Finding the pressure that gives AlCl3 (C2/m) its target density

The question for AlCl3 (C2/m) is at which pressure its density reaches 2.53 g/cm³, within 0.02 g/cm³. We answer it with MACE-MPA-0+D3(BJ) calculations in MACE 0.3.16. The settings available for runs are 0, 1, 2 and 4 GPa, and only those.

We start at 0 GPa and get 2.42 g/cm³. So far the result is too low. We know that pressure raises the density, so that points to 1 GPa as the next setting. It gives 2.54 g/cm³. That result is within the tolerance, which wraps up the search after two runs.